To find a crystal among 8 crystals of space group Cm with an electronic permittivity of 5.94 (within 0.20), candidates were calculated one after another at the PBE level using the unnamed plane-wave code.

Earlier calculations provide the band gap for every candidate, as summarized below.

| candidate | band gap (eV) |
|---|---|
| AlGa3B2P6 | 0.89 |
| AlGa5N6 | 2.04 |
| Ga3AlN4 | 2.22 |
| Sc2AlGaB2N6 | 2.72 |
| YSc2Al3N6 | 1.03 |
| Al2BN3 | 4.31 |
| Al2Ga3BP6 | 1.22 |
| Zn3CdSeS3 | 1.45 |

Among crystals of space group Cm, a larger band gap has mostly gone with a lower electronic permittivity in earlier results, and the choice of candidates is guided by this.

A first calculation for Al2Ga3BP6 gives 9.96.

The value lies above the target, and the next candidate, Al2BN3, has a larger band gap of 4.31 eV. It yields 4.78.

Since the result falls short of the target, we moved to a smaller band gap and calculated Sc2AlGaB2N6 (2.72 eV), obtaining 6.38.

The search therefore concludes without finding a suitable crystal. According to the guiding rule and the values obtained so far, the band gap of the wanted crystal should lie between 2.72 eV and 4.31 eV, but every untried candidate lies outside this window. The nearest value, 6.38, was found for Sc2AlGaB2N6.